### A search among films with (111) faces for a given surface energy

Among 11 films with (111) faces, one with a surface energy of 1.76 J/m², within 0.05 J/m², is sought. Candidates are calculated one at a time with MACE-MPA-0 in MACE. Earlier calculations give the mean nearest-neighbour distance of each candidate, as listed in the table below.

```
candidate     crystal structure    film  mean nearest-neighbour distance (Å)
Cs2WCl6(111)              Fm-3m  18.3 Å                                 2.70
Ni3Pd(111)           Cu3Au type   4.2 Å                                 2.47
RuGe2(111)             fluorite  13.5 Å                                 2.52
CeSn3(111)           Cu3Au type   5.4 Å                                 3.15
Al2Au(111)         antifluorite  17.3 Å                                 2.60
IrSn2(111)             fluorite  14.7 Å                                 2.76
VAg3(111)            Cu3Au type   9.5 Å                                 2.83
Al3Ir(111)           Cu3Au type   6.7 Å                                 2.68
GdTl3(111)           Cu3Au type   5.5 Å                                 3.28
Fe(111)                     bcc   8.2 Å                                 2.42
TiNi3(111)           Cu3Au type   4.1 Å                                 2.44
```

In films with (111) faces, as earlier results show, the surface energy mostly falls as the mean nearest-neighbour distance rises, being lower where the mean nearest-neighbour distance is larger, and the choice follows this.

For Cs2WCl6(111), the first candidate, the surface energy comes out as 0.07 J/m². Since the result is too low, Fe(111) is taken next, with its smaller mean nearest-neighbour distance of 2.42 Å. It gives 2.72 J/m². The last two results, joined by a straight line, point to a mean nearest-neighbour distance of about 2.52 Å. Of the remaining crystals, RuGe2(111), with 2.52 Å, is closest and gives 0.58 J/m². A straight line through the last two results puts the target at a mean nearest-neighbour distance of about 2.46 Å. Of the crystals left, Ni3Pd(111) comes nearest, at 2.47 Å, and gives 1.64 J/m². The result is too low, which points to a smaller mean nearest-neighbour distance. The next candidate is therefore TiNi3(111), with a mean nearest-neighbour distance of 2.44 Å, and it gives 1.76 J/m². This is the crystal in question, and no further candidates need be examined.